## Finding the right pressure for a chosen lattice parameter c in CoPtW2 (Pmm2)

We look for the pressure that gives CoPtW2 (Pmm2) a lattice parameter c of 4.7739 Å, within 0.0020 Å. Each run is an r2SCAN calculation in VASP. Runs were possible at a fixed set of settings only. These were 0, 2, 4 and 8 GPa.

We start at 0 GPa. The result is 4.8166 Å. The current value is too high. Here the physics helps, since pressure usually shortens the lattice parameters. The next setting is therefore 2 GPa. It gives 4.8052 Å.

A linear estimate from the last two results points to about 7.5 GPa. We run the closest setting, 8 GPa, and get 4.7735 Å. That is within the tolerance, and the search ends.

The following table gathers the runs described above, in the order they were done.

```
pressure (GPa)	c (Å)
0	4.8166
2	4.8052
8	4.7735
```